At which thickness of a film with (11-20) faces does the mean nearest-neighbour distance of NiTe (NiAs type) reach 2.527 Å, within 0.002 Å? We answer this with PBEsol calculations in the unnamed code. The choice of settings is limited to 4, 6, 7.9 and 9.9 Å.

At 7.9 Å, the first calculation yields 2.508 Å. Too low, but a single point does not tell the direction. The second run, at 4 Å, gives 2.483 Å. The last step went the wrong way. The next run, on the other side at 9.9 Å, gives 2.526 Å. With 2.526 Å at 9.9 Å, the target of 2.527 Å is met after three runs.

The following table summarizes every run in the order in which it was performed.

```json
[
  {"thickness (Å)": 7.9, "mean nearest-neighbour distance (Å)": 2.508},
  {"thickness (Å)": 4, "mean nearest-neighbour distance (Å)": 2.483},
  {"thickness (Å)": 9.9, "mean nearest-neighbour distance (Å)": 2.526}
]
```